We searched for the pressure that brought the band gap of Sc2Sb2Te3Se3 (Pm) to 0.414 eV, within 0.008 eV, using v2-sregTM calculations performed with VASP. All crystal structures had been relaxed with r2SCAN+D3(BJ) before these calculations. The grid of settings comprised 0, 1, 2 and 4 GPa only.

A first calculation was made at 4 GPa and gave 0.302 eV. A value that was too low came from the first run, which used an extreme setting. The remaining settings all lay on one side, so 2 GPa was taken next, with a result of 0.370 eV. A straight line through the last two runs reached the target at about 0.7 GPa. The nearest available setting was 1 GPa, which gave 0.410 eV. This was within the tolerance, and the search ended.